The problem is to find the biaxial strain in the (001) plane at which the density of SrF2 (fluorite) reaches 4.644 g/cm³, within 0.006 g/cm³. Calculations with LDA in ABINIT 10.8.3 are used to answer it. The admissible settings for a run are -2.25, -1.5, -0.75 and 0 %. No other values can be treated.

The first run, at 0 %, gives 4.604 g/cm³.

We know from physics that stretching a crystal usually lowers its density. With the present value too low, the appropriate next setting is −0.75 %, and the calculation there gives 4.644 g/cm³. This lies within the tolerance of the target, and the search ends here after two runs.